Which thickness of a film with (001) faces gives TiNiSi (Pnma) the density of states near the Fermi level we want

Goal: find the thickness of a film with (001) faces at which the density of states near the Fermi level of TiNiSi (Pnma) is 0.814 states/eV per atom, give or take 0.020 states/eV per atom. The calculations are done with PBEsol in GPAW 26.7.0. Only a fixed set of settings is available for runs, namely 3.5, 7, 10.4 and 13.9 Å.

The first run, at 3.5 Å, gives 1.165 states/eV per atom. With the first run at one end of the range and its value too high, the remaining choices all lie on one side. Running 10.4 Å gives 0.826 states/eV per atom. The target of 0.814 states/eV per atom is met within the tolerance, and the search ends here.